This search looks for the biaxial strain in the (001) plane at which the band gap of Sc2TaNbO8 (I-4) hits 3.94 eV to within 0.01 eV, using r2SCAN as implemented in the unnamed plane-wave code. Runs are possible only at -3, -2, -1 and 0 %.

A first calculation at 0 % yields 3.88 eV.
The first run sat at one end of the available range and came out too low, so only settings on one side remain. The next run uses −2 % and gives 3.93 eV.
That is within the tolerance, so the search ends here.